### Screening of films with (100) faces that contain tellurium for a target band gap

A band gap of 0.66 eV, to within 0.05 eV, is sought among 11 films with (100) faces that contain tellurium. One candidate at a time is calculated with PBE in the unnamed plane-wave code. Earlier calculations have given the mean nearest-neighbour distance for every candidate. These values are collected below.

| candidate | crystal structure | film | mean nearest-neighbour distance (Å) |
|---|---|---|---|
| B2Te5(100) | I4/m | 16.0 Å | 2.36 |
| LaScTe(100) | P4/nmm | 8.9 Å | 3.13 |
| Sn4PbTe4Se(100) | I4mm | 6.8 Å | 2.87 |
| MgCd3HgTe5(100) | Imm2 | 9.4 Å | 2.80 |
| CsVAs2Te7(100) | C2 | 15.9 Å | 2.73 |
| Sc2GeTe3Se(100) | Imm2 | 5.8 Å | 2.71 |
| ZnHg2TeS2(100) | Imm2 | 6.4 Å | 2.45 |
| La2ScWTe2(100) | – | 9 Å, W at the surface | 2.85 |
| La2ScNbTe2(100) | – | 9 Å, Nb at the surface | 2.92 |
| AlGaTeO6(100) | P-42_1m | 4.6 Å | 1.82 |
| Ni3Te2(100) | P2_1/m | 12.2 Å | 2.53 |

Among films with (100) faces that contain tellurium, those with a larger mean nearest-neighbour distance have mostly been found to have a smaller band gap. The choice is guided accordingly.

The first candidate is Ni3Te2(100), and its band gap comes out as 0.00 eV. The value falls short of the target. Next, B2Te5(100) is chosen for its smaller mean nearest-neighbour distance (2.36 Å), and 0.63 eV is obtained. The target, 0.66 eV, is met by this crystal, which is therefore the one sought.